Here the goal is a mean nearest-neighbour distance of 2.467 Å for GaIn2P3 (P3m1), to within 0.002 Å, by adjusting the biaxial strain in the (0001) plane. I did the calculations with PBE in Quantum ESPRESSO 7.5. Keep in mind that I can only compute at -1, 0, +1 and +2 %.

At 0 % the first calculation gives 2.478 Å. So far the value is too high. We know that stretching a crystal usually moves its atoms apart, so the next setting I tried was -1 %. It gave 2.467 Å. This is close enough to 2.467 Å, so no further runs were needed.